I now ask what share of Zr replaced by Ti brings the density of Zr (fcc) to 6.0 g/cm³, allowing a tolerance of 0.1 g/cm³. To find out, I carried out a series of PET-OMAD-S calculations in UPET 0.3.1. The available data are limited to the settings 0, 25, 50, 75 and 100 %.

A first calculation at 100 % yields 4.8 g/cm³.

I began at one end of the range of settings, and the result there was too low. All remaining candidates lie on the opposite side, so the second run uses 50 %. It gives 6.0 g/cm³.

This meets the target of 6.0 g/cm³ within the tolerance, which concludes the search.